Selecting from crystals that contain titanium by their densities

Which of 13 crystals that contain titanium has a density of 5.08 g/cm³, within 0.10 g/cm³? To find out, the density is calculated with MACE-MPA-0+D3(BJ) in MACE 0.3.16 for one candidate at a time. As a guide, the known mean atomic mass of each candidate is collected in the table that follows.

```
candidate    structure  mean atomic mass (u)
Zr3TiNi4Ge4      P-43m                  70.6
La2TiBiO6           R3                  63.1
ZrTiSe4         P4/nbm                  75.8
Ti3GeO8           Cmmm                  28.7
ZrHfTi2O8        I-4m2                  41.1
Mg4HfTiSe8      P222_1                  68.2
TiSiC2          P6_3mc                  25.0
BaSrTi2O6         Pmm2                  41.7
Ba2CaTi3O9       P-3m1                  40.2
TiO2          P4_2/mnm                  26.6
TiO2            rutile                  26.6
TiGeO4          P2_1/c                  30.7
HfTiPb2O6       P4/mmm                  73.7
```

Previous results for crystals that contain titanium indicate that a higher mean atomic mass mostly comes with a higher density. Candidates are chosen with this in mind. For Ti3GeO8, the first candidate, the calculation gives 4.66 g/cm³. Below the target as it is, this result calls for a crystal with a higher mean atomic mass. The choice falls on TiGeO4, with 30.7 u, which gives 5.11 g/cm³. This crystal is the one sought, and the search ends after two runs.